The question: which of 8 films with (111) faces that contain palladium has a maximum atomic spin moment of 6.798 μB, within 0.070 μB? The maximum atomic spin moment is calculated with PBEsol in VASP, one candidate at a time. Earlier calculations give the density of states near the Fermi level of each candidate. The table lists these values.

```
candidate       crystal structure                     film  DOS within 0.2 eV of the Fermi level (states/eV per atom)
Fe3Pd(111)             Cu3Au type                    6.4 Å                                                      1.299
GdPd3(111)             Cu3Au type                    4.7 Å                                                      0.489
Co2Pd3(111)                     –  11 Å, Co at the surface                                                      1.251
CoPd(111)                       –   8 Å, Pd at the surface                                                      0.870
Fe6PdPt(111)                    –   8 Å, Pd at the surface                                                      1.174
FePd3(111)             Cu3Au type                    4.4 Å                                                      1.028
Ni2Pd3(111)                     –  11 Å, Ni at the surface                                                      1.892
Mn2Ni3Pd3(111)                  –   8 Å, Pd at the surface                                                      1.122
```

For films with (111) faces that contain palladium, density of states near the Fermi level and maximum atomic spin moment tend to move in opposite directions. A higher density of states near the Fermi level mostly means a smaller maximum atomic spin moment. This trend steers the search.

Starting with Ni2Pd3(111), we obtain 0.894 μB. The result is too low. GdPd3(111) has a lower density of states near the Fermi level, namely 0.489 states/eV per atom. It comes out at 6.799 μB. The target was 6.798 μB. This crystal meets it, so the search stops here.